Target: mean nearest-neighbour distance of 2.94 Å for ScHf2Nb (Pmm2), within 0.01 Å. Setting to vary: biaxial strain in the (001) plane. Calculations with MS2 in VASP. The available settings are -3, -2, -1 and 0 %. Nothing in between can be run.

Initial setting 0 %. Got 3.03 Å.

−1 % is next, because stretching a crystal usually moves its atoms apart and the value so far is too high. It gives 3.00 Å.

From a straight line through the last two results: about −3.0 %. Nearest setting, −3 %, gives 2.94 Å.

The result is within the tolerance. The search is finished after three runs.